# Matching a target ionisation energy within a set of films with (100) faces

The question is which of 8 films with (100) faces reaches an ionisation energy of 5.309 eV within 0.030 eV. Calculations with r2SCAN+D3(BJ) in the unnamed code address one candidate at a time. Before these calculations, all structures had been relaxed with PBEsol.

The band gap of each candidate is known from earlier calculations:

| candidate | crystal structure | film | band gap (eV) |
|---|---|---|---|
| AlIn4As3P2(100) | I-4m2 | 8.4 Å | 1.426 |
| MgZn2Te3(100) | – | 11 Å, Te at the surface | 2.346 |
| Mg5Zn10Te9Se6(100) | – | 11 Å, Se at the surface | 2.122 |
| Sr2ZrTiO6(100) | I4/m | 8.4 Å | 3.405 |
| AlIn2Sb2As(100) | Imm2 | 8.8 Å | 1.089 |
| Zn5Se2S3(100) | C2 | 17.3 Å | 1.801 |
| Mg5Zn10Te9S6(100) | – | 11 Å, S at the surface | 1.892 |
| Mg2SiSnN4(100) | I-4 | 9.4 Å | 0.165 |

For films with (100) faces, earlier results indicate that band gaps and ionisation energies mostly rise together. Candidates are chosen accordingly.

Candidate 1, Mg5Zn10Te9S6(100): ionisation energy 5.626 eV. A candidate with a smaller band gap should bring the value down. The next one is AlIn2Sb2As(100), whose band gap is 1.089 eV, and it gives 4.940 eV. The last two results, joined by a straight line, place the target near a band gap of 1.521 eV. AlIn4As3P2(100), with 1.426 eV, is closest of those left. Result: 5.314 eV. This is the crystal that was sought. The search ends.